Question: which of 9 crystals of space group P6_3/mmc has a shear modulus of 53.56 GPa, within 5.00 GPa? The shear modulus is calculated with PET-MAD-S 1.6 in UPET, one candidate at a time. The candidates and their volume per atom, taken from earlier calculations:

```json
[
  {"candidate": "Ti3AlSi2", "volume per atom (Å³)": 17.0},
  {"candidate": "Mg3Sn", "volume per atom (Å³)": 22.3},
  {"candidate": "Zr2RuC", "volume per atom (Å³)": 15.7},
  {"candidate": "AlInO3", "volume per atom (Å³)": 10.9},
  {"candidate": "Ta2CS", "volume per atom (Å³)": 13.7},
  {"candidate": "Ti3SiB2", "volume per atom (Å³)": 13.1},
  {"candidate": "C", "volume per atom (Å³)": 5.6},
  {"candidate": "HfNbN2", "volume per atom (Å³)": 11.2},
  {"candidate": "Cs2Se", "volume per atom (Å³)": 41.0}
]
```

The selection uses a trend seen in earlier results for crystals of space group P6_3/mmc: a larger volume per atom mostly comes with a lower shear modulus.

The first candidate is HfNbN2. Its shear modulus comes out as 130.02 GPa.

The value is above the target. The next candidate, Ti3AlSi2, has a larger volume per atom (17.0 Å³) and gives 38.70 GPa.

A straight line through the last two results puts the target at a volume per atom of about 16.1 Å³. Of the remaining candidates, Zr2RuC comes nearest (15.7 Å³). It gives 87.61 GPa.

Search ended without a match. From the results obtained and the search rule, the wanted crystal should have a volume per atom between 15.7 Å³ and 17.0 Å³. No untried candidate falls in this interval. Closest result: Ti3AlSi2, with 38.70 GPa.